Search among crystals of three elements for a target volume per atom

Among 15 crystals of three elements, one with a volume per atom of 22.9 Å³ (tolerance 1.0 Å³) is sought. Candidates are calculated one by one using PBEsol in VASP.

The known mean atomic mass of each candidate is listed below.

| candidate | structure | mean atomic mass (u) |
|---|---|---|
| Ti3W2Si3 | P6_3/mcm | 74.44 |
| Hf3GeO8 | Pmm2 | 61.34 |
| TiNb2Ru3 | P-3m1 | 89.48 |
| GeSiO3 | cubic perovskite | 29.74 |
| VSn3O8 | Immm | 44.59 |
| AlCoPt2 | R3m | 119.02 |
| LiAg5Pb2 | Pm | 120.09 |
| Mg2GaNi3 | R-3m | 49.07 |
| CuSnSb2 | Heusler | 106.44 |
| LiSe3I | P6_3 | 74.15 |
| Pd5PtSi3 | Amm2 | 90.16 |
| MnCoS | P4_2/mmc | 48.64 |
| Al2PbS4 | Cccm | 55.63 |
| MgZn3O4 | P4/mmm | 35.56 |
| K4I3Br | Pm-3m | 77.12 |

In earlier results for crystals of three elements, mean atomic masses and volumes per atom mostly moved in the same direction: a higher mean atomic mass, a larger volume per atom. This trend guides the selection here. The search begins with Hf3GeO8, for which the result is 10.7 Å³. The result is too low. TiNb2Ru3, with a higher mean atomic mass (89.48 u), follows and gives 15.0 Å³. Below target. The next candidate, CuSnSb2, has a higher mean atomic mass of 106.44 u and returns 22.7 Å³. The search ends here with this crystal. Total: three runs.